### Memo: biaxial strain in the (001) plane needed to reach a target volume per atom for Si5GeN8 (Pm)

Question: at which biaxial strain in the (001) plane does the volume per atom of Si5GeN8 (Pm) reach 10.964 Å³, within 0.030 Å³? Calculations with PBE in VASP are used to answer it. Runs are available only at -4.5, -3, -1.5 and 0 %.

Starting at -4.5 % yields 10.300 Å³. Current result: too low. It is known that stretching a crystal usually gives it more volume. That points to -3 %, which gives 10.517 Å³. A straight line through the last two runs reaches the target at about +0.1 %. The nearest available setting is 0 %, which gives 10.944 Å³. This lies within tolerance of the target of 10.964 Å³, and the search ends after three runs.

All runs described above are listed below in the order they were made.

```
strain (%),volume per atom (Å³)
-4.5,10.300
-3,10.517
0,10.944
```